Calculations with PBE in VASP 6.6.1 serve to determine the biaxial strain in the (100) plane at which Li4Cu2GeSb (P-4m2) reaches a volume per atom of 14.56 Å³, within 0.04 Å³. Calculations can be carried out only at the following settings: 0, +1.2, +2.4 and +3.6 %.

A first run at +1.2 % yields 14.84 Å³. Physically, stretching a crystal usually gives it more volume. The value so far being too high, the next run uses 0 % and produces 14.55 Å³. That result lies within the tolerance, so the search stops here after two runs. An interpolation between the runs places exactly 14.56 Å³ at about +0.04 %.